### Searching crystals of three elements for a target formation energy

We screen 13 crystals of three elements for a formation energy of -2.23 eV/atom, with a tolerance of 0.10 eV/atom. Each calculation uses PBEsol in SIESTA and treats a single candidate. The following table lists the volume per atom of every candidate from earlier calculations.

```
candidate	volume per atom (Å³)
HfVO4 (P-42_1m)	11.00
WMoO6 (Pmma)	13.90
ZnRu2Ge (P4/mmm)	13.40
Hf6TiC7 (R-3m)	11.96
TiZnF6 (R-3)	12.36
Si4Ge3Sn (Pmm2)	23.06
K2PtF4 (I4/mmm)	17.78
Y3Sc2N5 (R-3m)	13.10
CdSiP2 (I-42d)	21.15
Ag2WO4 (spinel)	14.17
CdGeN2 (R3m)	13.78
LiAuSn (P6_3/mmc)	19.16
Al4NiAg3 (R3)	15.20
```

Among crystals of three elements, those with a larger volume per atom mostly have a higher formation energy, according to earlier results. The search uses this trend. We start with Al4NiAg3, which gives -0.16 eV/atom. The result is too high. We therefore pick a crystal with a smaller volume per atom: HfVO4, at 11.00 Å³. It gives -3.05 eV/atom. The last two results define a straight line. It meets the target at a volume per atom of roughly 12.19 Å³. We take TiZnF6 (12.36 Å³), the nearest candidate left, and obtain -3.13 eV/atom. TiZnF6 does not follow the trend. Its result moves away from the target, so the volume per atom is not the sole guide. The search goes on. Since the value is below the target, we try WMoO6, with a larger volume per atom of 13.90 Å³. This gives -2.19 eV/atom. This crystal is therefore the one sought, and the search ends.